## A worked example: pressure and the volume per atom of AlIr (CsCl type)

The task is to find the pressure at which AlIr (CsCl type) has a volume per atom of 12.96 Å³. A result within 0.02 Å³ counts. We use revTPSS in VASP. We can only run the calculation at a fixed set of settings. These are 0, 2, 4 and 8 GPa.

Run one, at 0 GPa, gives 13.36 Å³.

We are too high at the moment. Recall that pressure lowers the volume per atom. This points us to 4 GPa, which gives 13.16 Å³.

From a straight line through the last two results, we expect the target near 8.0 GPa. The nearest setting on offer is 8 GPa. There we get 12.97 Å³.

That meets the tolerance. No further runs are needed.